For Ti3TaSi4 (Pmmm), the aim was to find the strain along [001] under uniaxial stress at which the mean nearest-neighbour distance came to 2.5771 Å, to within 0.0010 Å. This was done by calculations with PBEsol, using VASP 6.6.1. Calculations could be performed at -1, 0, +1 and +2 %, and at these settings alone.

The search began at 0 %, where the value came out at 2.5858 Å. So far the result had been too high. It is known that stretching a crystal usually moves its atoms apart. The search therefore moved to -1 %, and this gave 2.5777 Å. The result was therefore close enough to the target of 2.5771 Å, and no further runs were made.